Which of 10 films with (11-20) faces has an ionisation energy of 6.575 eV, within 0.100 eV? The ionisation energy is calculated for one candidate at a time with PBE0@PBE in GPAW. The structures were relaxed with PBE before these calculations. Earlier calculations give the band gap for each candidate. They are listed below.

```
candidate         crystal structure                    film  band gap (eV)
ZnCdSeS(11-20)                 P3m1                   4.1 Å            4.2
BN(11-20)                  wurtzite                  12.8 Å            6.2
SrMg2N2(11-20)                P-3m1                   3.6 Å            2.1
AlN(11-20)                 wurtzite                   4.7 Å            3.9
MgZnSe2(11-20)                 P3m1                   4.1 Å            4.6
BeCdTeSe(11-20)                P3m1                   8.3 Å            3.3
AlIn2AsP2(11-20)               P3m1                   6.2 Å            1.9
HfAlN2F(11-20)                P-6m2                  10.0 Å            2.3
InN(11-20)                        –  7 Å, In at the surface            1.7
BaMg2P2(11-20)                P-3m1                   6.6 Å            2.2
```

The candidates are films with (11-20) faces. In earlier results for such crystals, a larger band gap mostly went with a higher ionisation energy. This rule guides the search.

InN(11-20) goes first and gives 6.335 eV.

That is too low. The next candidate has a larger band gap. It is AlIn2AsP2(11-20), at 1.9 eV, and it gives 6.063 eV.

Against the rule of thumb, AlIn2AsP2(11-20) moved the result further from the target. The band gap alone does not settle it. The search continues. Since the value is too low, the next crystal needs a larger band gap. BaMg2P2(11-20) has a band gap of 2.2 eV. Its calculated value is 4.611 eV.

BaMg2P2(11-20) moved the result the wrong way despite its band gap. The band gap does not decide everything. The search continues. With the value too low, ZnCdSeS(11-20) is tried next for its larger band gap of 4.2 eV. Result: 7.240 eV.

A straight line through the last two results reaches the target at a band gap near 3.7 eV. The closest candidate still left is AlN(11-20) (3.9 eV), which gives 6.638 eV.

AlN(11-20) meets the target with 6.638 eV. That took five runs.